At what thickness of a film with (110) faces is the minimum direct gap of CdO (zinc blende) equal to 0.507 eV, within 0.020 eV? PBEsol calculations in VASP give the answer. Calculations can be done at 5.4, 7.2, 9 and 10.8 Å and at no other setting.

The first run, at 7.2 Å, gives 0.627 eV.

Too high. One point gives no direction, so the next run is at 9 Å, with 0.510 eV.

Close enough to the target. Search finished after two runs.